At what biaxial strain in the (100) plane does the in-plane stress of ZrPtS4 (C2/m) reach −1.192 GPa, within 0.200 GPa? We answer this with calculations using PET-OMat-S+D3(BJ) in UPET. Only the following settings are available for runs: -1.5, -0.75, +0.75 and +1.5 %.

We begin at −1.5 % and obtain −2.275 GPa. Because more stretching needs more tensile stress, a result that is too low points toward −0.75 %. Running at −0.75 %, we obtain −1.120 GPa. That is within the tolerance, and the search is complete. An interpolation between the runs places the exact value of −1.192 GPa at about −0.797 %.